# Search among crystals of two elements by band gap

Which of 10 crystals of two elements has a band gap of 3.88 eV, within 0.20 eV? The band gap is calculated for one candidate at a time with LDA in the unnamed code.

Below, each candidate appears with its known mean atomic mass.

| candidate | structure | mean atomic mass (u) |
|---|---|---|
| KF | P4/mmm | 29 |
| PtTe | NiAs type | 161 |
| PtTe | R-3m | 161 |
| Ta2O5 | Cmmm | 63 |
| MnBr2 | R-3m | 72 |
| YIr2 | Fd-3m | 158 |
| Al2O3 | Pbcn | 20 |
| KCl | zinc blende | 37 |
| ZnTe | zinc blende | 96 |
| NaCl | zinc blende | 29 |

Since earlier results for crystals of two elements show a smaller band gap mostly where the mean atomic mass is higher, the candidates are chosen with this in mind.

1. Starting with KCl, the calculation gives 4.63 eV.
2. With the value above the target, MnBr2 is tried next for its higher mean atomic mass of 72 u. The result is 0.73 eV.
3. Since the result is too low, the next candidate has a lower mean atomic mass. Ta2O5, with 63 u, gives 2.14 eV.

Search outcome: the results so far and the rule guiding the search indicate that the wanted crystal should have a mean atomic mass between 37 u and 63 u. None of the untried candidates falls in that range. The closest value found was that of KCl, at 4.63 eV, after three runs.